The task: find the biaxial strain in the (100) plane that gives Hg5TeS4 (I-4m2) a mean nearest-neighbour distance of 2.601 Å, within 0.001 Å. We use PBEsol in VASP. The available runs use 0, +1, +2 and +3 %, and nothing lies in between.

Starting at 0 %, we find 2.585 Å. The current result is too low. Since stretching a crystal usually moves its atoms apart, the next run moves to +2 %, which gives 2.601 Å. The result falls within the tolerance, which completes the search.